At what biaxial strain in the (001) plane is the minimum optical phonon frequency of ZnSe (P4/nmm) equal to 98 cm⁻¹, within 1 cm⁻¹? PET-MAD-S 1.6+D3(BJ) calculations in UPET give the answer. Runs are possible only at the following settings: -3, -1.5, 0, +1.5 and +3 %.

Starting at +3 % gives 74 cm⁻¹.

Starting at the extreme setting left a value that is too low. Every remaining setting lies on one side. The next run uses +1.5 % and gives 82 cm⁻¹.

The last two results, joined by a straight line, hit the target at about -1.5 %. A run at -1.5 %, the nearest setting, gives 93 cm⁻¹.

A linear estimate from the last two runs puts the target near -2.9 %. The closest setting, -3 %, gives 98 cm⁻¹.

The result lies within the tolerance, so no further run is needed.